The 10 candidates are crystals of space group P-42m that contain tin, and the aim is a shear modulus of 30 GPa within 5 GPa. Calculations use PET-OMat-S in UPET 0.3.1, one candidate per run.

Known volume per atom of the candidates, from previous calculations:

```
candidate     volume per atom (Å³)
Al5Au4Sn3                   21.041
LiMgPdSn                    17.476
MgCdCu4Sn2S8                21.374
GeSnC14                      7.646
Si5Sn2C                     20.539
Si14SnC                     19.579
Si14SnPb                    22.267
GeSnC6                       9.594
Si14GeSn                    21.386
CaCdCu4Sn2S8                22.194
```

The choice was guided by earlier results for crystals of space group P-42m that contain tin: where the volume per atom is larger, the shear modulus is mostly lower.

1. MgCdCu4Sn2S8 is calculated first. Its shear modulus comes out as 24 GPa.
2. The result is too low, so a crystal with a smaller volume per atom is taken next: Si5Sn2C, with 20.539 Å³. It gives 32 GPa.

With this, a crystal matching the target of 30 GPa is identified. The search ends here.